For ZrB (rock salt), the volume per atom is varied until the pressure is 34.1 GPa within 2.0 GPa. All runs use PBEsol in VASP. Runs are possible only at the following settings: 11.814, 12.066, 12.121, 12.317, 12.694, 13.075, 13.506, 13.937, 14.371, 14.383 and 14.744 Å³.

The search starts at 14.744 Å³, with a result of -3.9 GPa. The value so far is too low. Since a smaller volume means a higher pressure, the next run uses 13.506 Å³, which gives 12.1 GPa. The last two runs, joined by a straight line, put the target at about 11.804 Å³. The run at 11.814 Å³, nearest available, gives 48.3 GPa. By a straight line through the last two runs, the target lies near 12.478 Å³. At 12.317 Å³, the nearest available setting, the result is 35.2 GPa. The result is within the tolerance, and the search stops.